## Screening of crystals of space group Pmm2 for a target density of states near the Fermi level

To identify a crystal with a density of states near the Fermi level of 0.44 states/eV per atom (tolerance 0.01 states/eV per atom) among 9 crystals of space group Pmm2, AM05 calculations were run in VASP 6.6.1 for one candidate at a time. Before the properties were calculated, each structure had been relaxed at the r2SCAN level. The following table gives the mean atomic mass of each candidate, which was available beforehand.

| candidate | mean atomic mass (u) |
|---|---|
| TaWMo2P4 | 85.07 |
| TaWMo2As4 | 107.05 |
| ZrTiMo2Si4 | 55.42 |
| ZrTiV2Si4 | 44.16 |
| ZrTiNb2Si4 | 54.66 |
| CrWN2 | 65.96 |
| ZrTiTa2Si4 | 76.67 |
| TaWMo2N4 | 76.59 |
| AlGaBiN | 79.92 |

For crystals of space group Pmm2, previous results indicated that a higher mean atomic mass was mostly accompanied by a lower density of states near the Fermi level. This trend was used to choose the next candidate.

1. The search began with ZrTiV2Si4, which gave 0.60 states/eV per atom.
2. The next candidate, ZrTiTa2Si4, was chosen for its higher mean atomic mass of 76.67 u, because the previous value was too high. It gave 0.50 states/eV per atom.
3. Since the value exceeded the target, the next candidate had a higher mean atomic mass. This was TaWMo2P4 (85.07 u), which gave 0.45 states/eV per atom.

This crystal met the requirement, and the search ended after three runs.